Strain along [010] under uniaxial stress needed for a target volume per atom of In5As2P3 (Cm)

This search varies the strain along [010] under uniaxial stress for In5As2P3 (Cm). The target volume per atom is 26.81 Å³, within 0.03 Å³. Each run is a calculation with r2SCAN in VASP. Runs are possible only at -2.4, -1.2, 0, +1.2 and +2.4 %.

First run at -1.2 %. Result: 26.65 Å³. Result so far: too low. From physics, stretching a crystal usually gives it more volume. The search therefore continues with +1.2 %, which gives 26.94 Å³. A straight line through the last two runs reaches the target at about +0.1 %. The nearest available setting is 0 %. It gives 26.80 Å³. This matches 26.81 Å³ within the tolerance. The search stops after three runs.